# Finding the biaxial strain in the (100) plane at which RbLaIrO4 (I4mm) has the desired mean nearest-neighbour distance

The aim is to find the biaxial strain in the (100) plane at which the mean nearest-neighbour distance of RbLaIrO4 (I4mm) comes to 2.1384 Å, within 0.0010 Å. Calculations with PBE in Quantum ESPRESSO are used for this. Runs may be made at -1, 0, +1 and +2 %. No other settings are possible.

Starting at +2 %, the result is 2.1659 Å.
As stretching a crystal usually moves its atoms apart, and the present result is too high, the setting +1 % lies on the appropriate side. Its run gives 2.1549 Å.
Moving in the same direction, the next run is made at 0 %, since the last step fell short. The result is 2.1536 Å.
The last step went the right way but not far enough, so the next run is at -1 %. It gives 2.1380 Å.
This value meets the tolerance, and no further runs are needed.
Interpolating between the runs gives about -0.97 % for a value of exactly 2.1384 Å.